The task is to find, among 16 crystals of space group Cm, a crystal whose effective electron mass is 0.50 mₑ, with a tolerance of 0.02 mₑ. Each candidate is calculated in turn using PBEsol in GPAW. Earlier calculations give the band gap for every candidate, as set out in the following table.

```
candidate      band gap (eV)
AlIn2As3                0.30
Zn2BeHg3S6              0.54
Al2Ga5InAs8             0.39
Al4In8SbAsP10           0.66
ZnCd4Se3S2              0.68
Zn3HgS4                 1.16
AlInB3N5                1.95
Sc3InO6                 3.53
MgZn2CdSe2S2            1.56
AlGaInAs3               0.54
TiSiN2O                 2.08
Sn3TeSe4S               0.32
Ge2B12C                 0.60
K3TaNb2O9               1.99
Ga3InO6                 1.73
Al3In3As5P              0.72
```

Among crystals of space group Cm, a larger band gap has mostly gone together with a larger effective electron mass in earlier results, and this is used to choose among the candidates. We start with AlGaInAs3. Its effective electron mass is 0.04 mₑ. The result is below the target. We therefore move to a larger band gap and take MgZn2CdSe2S2 (1.56 eV), which gives 0.14 mₑ. As the result lies below the target, the next choice is K3TaNb2O9, with a larger band gap of 1.99 eV. It gives 0.51 mₑ. This crystal meets the requirement, and the search is complete.